Among 8 crystals of space group R-3m, we look for one with a density of states near the Fermi level of 0.320 states/eV per atom, within 0.008 states/eV per atom. Each candidate is calculated in turn, using rVV10 in VASP 6.6.1. Structural relaxation was carried out earlier with PBE and not repeated for these calculations.

As a guide, the following table lists the mean atomic mass of each candidate, which is known beforehand.

| candidate | mean atomic mass (u) |
|---|---|
| Hf3TiN4 | 79.92 |
| HgSbS2 | 96.62 |
| HgSbSe2 | 120.07 |
| Hf3NbN4 | 85.55 |
| MoB2 | 39.19 |
| HgSbO2 | 88.59 |
| Hf3TaN4 | 96.56 |
| Hf3RuN4 | 86.57 |

Earlier results for crystals of space group R-3m show that those with a higher mean atomic mass mostly have a higher density of states near the Fermi level. This guides the choice of the next candidate.

We start with Hf3TiN4, whose density of states near the Fermi level comes out as 0.330 states/eV per atom. To bring the value down, we pick MoB2, whose mean atomic mass of 39.19 u is lower. This yields 0.324 states/eV per atom. This result is within the tolerance of the target value, so the search stops, having needed two runs.